### Looking for a target defect formation energy among nitrogen interstitials

Out of 13 nitrogen interstitials, we want the one with a defect formation energy of -1.00 eV, give or take 0.20 eV. Each candidate gets its own r2SCAN run in the unnamed plane-wave code.

The table below shows the maximum shift of a host atom for each candidate. We have these from earlier calculations.

| candidate | crystal structure | defect | max. shift of a host atom (Å) |
|---|---|---|---|
| NbMo2CN2 | P3m1 | N interstitial, cell of 25 atoms | 0.51 |
| Li2PNO2 | Cmc2_1 | N interstitial, cell of 49 atoms | 0.78 |
| Ta2NbC3 | P-3m1 | N interstitial, cell of 25 atoms | 0.20 |
| ScNi2 | cubic Laves | N interstitial, cell of 25 atoms | 0.50 |
| Al | fcc | N interstitial, cell of 28 atoms | 0.12 |
| Si5GeN8 | R-3m | N interstitial, cell of 29 atoms | 0.50 |
| Co3PdSi8 | Cmmm | N interstitial, cell of 25 atoms | 0.50 |
| ScInN2 | Cm | N interstitial, cell of 37 atoms | 0.48 |
| Sc3AlIn2N6 | P31m | N interstitial, cell of 37 atoms | 0.22 |
| Cu3Ge | P6_3/mmc | N interstitial, cell of 25 atoms | 0.39 |
| SiGe5N8 | I-4 | N interstitial, cell of 29 atoms | 0.59 |
| AgMo3 | P2/m | N interstitial, cell of 25 atoms | 0.21 |
| Zr3CN | R3c | N interstitial, cell of 31 atoms | 0.14 |

For nitrogen interstitials, a larger maximum shift of a host atom mostly goes with a higher defect formation energy. That is what earlier results show. So it guides our choice.

First candidate: the N interstitial in NbMo2CN2. Result: 3.58 eV.

The value is too high, so we move to a smaller maximum shift of a host atom. We take the N interstitial in Ta2NbC3 (0.20 Å) and get 4.01 eV.

With the N interstitial in Ta2NbC3 we drifted away from the target. So there's more to it than the maximum shift of a host atom. Let's continue. Since the value is above the target, the N interstitial in Al is chosen for its smaller maximum shift of a host atom (0.12 Å). Result: -0.88 eV.

Good. This is the crystal we wanted.